Finding the biaxial strain in the (11-20) plane that gives ScGaN2 (P3m1) a chosen static permittivity

We searched for the biaxial strain in the (11-20) plane that gave ScGaN2 (P3m1) a static permittivity of 13.18, within 0.05. The calculations used PBEsol in VASP. The answer had to come from runs at 0, +1.5, +3 and +4.5 %. Those were the only settings allowed.

The search began at 0 %, which gave 12.94. The first run sat at the edge of the available settings, and its value came out too low. That left one side to search. +3 % came next and gave 13.52. Fitting a straight line to the last two points gave about +1.2 %. At +1.5 %, the nearest available setting, the value was 13.16. The target was 13.18, and this result fell within the tolerance. The search ended.